A wanted change in volume per atom among indium-doped crystals

We look for a change in volume per atom of 1.543 %, within 0.100 %, among 12 indium-doped crystals. Each candidate is calculated in turn with PET-OMAD-S in UPET. Here are the distances to the site's neighbours of all candidates, taken from earlier calculations.

| candidate | crystal structure | defect | mean distance to neighbours (Å) |
|---|---|---|---|
| Si2Ge3Sn | P3m1 | In-doped, cell of 24 atoms | 2.5767 |
| Cd6TeSeS4 | P3m1 | In-doped, cell of 36 atoms | 2.5249 |
| Sn4Pb2Te3Se3 | P2/m | In-doped, cell of 24 atoms | 3.0243 |
| Si9GeC2 | Cm | In-doped, cell of 24 atoms | 2.1721 |
| Al2GaP3 | Cm | In-doped, cell of 24 atoms | 2.5062 |
| CoNiSi4 | R-3m | In-doped, cell of 24 atoms | 2.6094 |
| Ta2Ga3 | P4/m | In-doped, cell of 30 atoms | 2.8920 |
| Si7SnC8 | F-43m | In-doped, cell of 32 atoms | 2.1548 |
| SiSn5 | P-3m1 | In-doped, cell of 36 atoms | 2.7060 |
| MgAl2 | I4_1/amd | In-doped, +1.5% biaxial strain in the (001) plane, cell of 24 atoms | 2.8413 |
| TiMoN2 | P-6 | In-doped, cell of 36 atoms | 2.2235 |
| TiTaSi4 | F222 | In-doped, cell of 36 atoms | 2.7562 |

The choice is guided by a trend seen earlier for indium-doped crystals. Those with a larger distance to the site's neighbours mostly show a smaller change in volume per atom.

The first candidate is In-doped Ta2Ga3, with a change in volume per atom of 1.143 %. Too low, so a smaller distance to the site's neighbours is wanted next. In-doped TiTaSi4, with 2.7562 Å, gives 1.875 %. A linear estimate through the last two points gives a distance to the site's neighbours of about 2.8178 Å. The remaining crystal closest to that is In-doped MgAl2, at 2.8413 Å. It comes out at 1.589 %. That matches the target 1.543 % within the tolerance, and the search ends after three runs.